Volume per atom of BaTiO3 (Amm2) as a function of biaxial strain in the (001) plane

At which biaxial strain in the (001) plane does BaTiO3 (Amm2) have a volume per atom of 12.61 Å³, within 0.05 Å³? To be answered by PBEsol calculations in VASP 6.6.1. Runs are available only at -2.4, -1.2, 0, +1.2 and +2.4 %.

Run 1, at 0 %: 12.85 Å³. The result is too high, and stretching a crystal usually gives it more volume. That points to −2.4 %, which was run next and gives 12.41 Å³. Estimate by straight line: −1.3 %. Next run at −1.2 %: 12.62 Å³. This is within the tolerance around the target of 12.61 Å³, so the search ends here after three runs.